The question was at which biaxial strain in the (001) plane the strain normal to the plane of BaZrAl2O6 (P2_1/c) would reach -1.923 %, within 0.300 %, and we answered it with PBEsol calculations in VASP. Only the settings -2.4, -1.2, +1.2 and +2.4 % are admissible for the calculations.

Our first try was at -2.4 %, which came out at 2.411 %. Since a crystal that is stretched in a plane usually gets thinner across it, and our value was too high, we went to -1.2 % next. It came out at 1.219 %. We drew a straight line through the last two points, which hit the target near +2.0 %. We ran at +2.4 %, the closest setting we had, and got -2.519 %. The target lay between the results at -1.2 % and +2.4 %, so the next run was at +1.2 %, between the two. It gave -1.248 %. The target, -1.923 %, fell between the results for +1.2 % and +2.4 %, two settings right next to each other. Neither result was close enough, so the search stopped there. The best we had was +2.4 %, at -2.519 %. Interpolating linearly, we estimated that the target lay at about +1.8 %.